The runs below seek the strain along [100] under uniaxial stress at which ZnCdO2 (P-4m2) has a volume per atom of 13.801 Å³, within 0.005 Å³. All of them were carried out with PET-MAD-S 1.6 in UPET. Runs can be carried out at -1.5, -0.75, 0, +0.75 and +1.5 % and at no other settings.

The first run, at 0 %, gives 13.828 Å³.

The value so far was too high, and since stretching a crystal usually gives it more volume, the search moved to -0.75 %, which gave 13.799 Å³.

This meets the target of 13.801 Å³ within the tolerance, and the search stopped after two runs in total.